Calculations at the PBEsol level in GPAW 26.7.0 are used here to find at which biaxial strain in the (11-20) plane the strain normal to the plane of PtRu (WC type) equals 2.8 %, within 0.5 %. We can run the calculations at -3, -1.5, +1.5 and +3 %, and at no other settings.

The first run, at -1.5 %, gives 1.8 %. Our value at this stage is too low, and a crystal that is stretched in a plane usually gets thinner across it. The next setting is therefore -3 %, with a result of 4.1 %. The search ends without a setting that meets the tolerance. Results for the neighbouring settings -3 % and -1.5 % bracket 2.8 %, yet both miss it. Closest is -1.5 %, with 1.8 %, and linear interpolation places the target near -2.2 %.